# Which of the crystals of space group I-4m2 has the wanted longitudinal speed of sound

Which of 10 crystals of space group I-4m2 has a longitudinal speed of sound of 4.101 km/s, to within 0.100 km/s? The longitudinal speed of sound is calculated with PET-MAD-S 1.6 in UPET 0.3.1, one candidate at a time.

Each candidate has a known mean nearest-neighbour distance from earlier calculations. They are as follows.

```
candidate   mean nearest-neighbour distance (Å)
Al2InAs2P                                2.4614
MgHg4S5                                  2.5350
In5Sb4As                                 2.7800
Mg3SeS2                                  2.4790
Y2ScInN4                                 2.3139
In5SbAs2P2                               2.6218
Ga2CuPS2                                 2.3132
V3W2C5                                   1.9742
In2CuPS2                                 2.4221
AlB2N3                                   1.6452
```

Among crystals of space group I-4m2, a larger mean nearest-neighbour distance has mostly gone with a lower longitudinal speed of sound in earlier results. The search uses this as a guide, within crystals of space group I-4m2.

Starting with Mg3SeS2, the result is 5.661 km/s. That is too high, so next comes a crystal with a larger mean nearest-neighbour distance: In5Sb4As, at 2.7800 Å. It gives 3.664 km/s. A straight line through the two latest results meets the target at a mean nearest-neighbour distance of about 2.7141 Å. In5SbAs2P2 (2.6218 Å) is the nearest still untried, and it gives 4.114 km/s. That result meets the target of 4.101 km/s, and the search stops after three runs.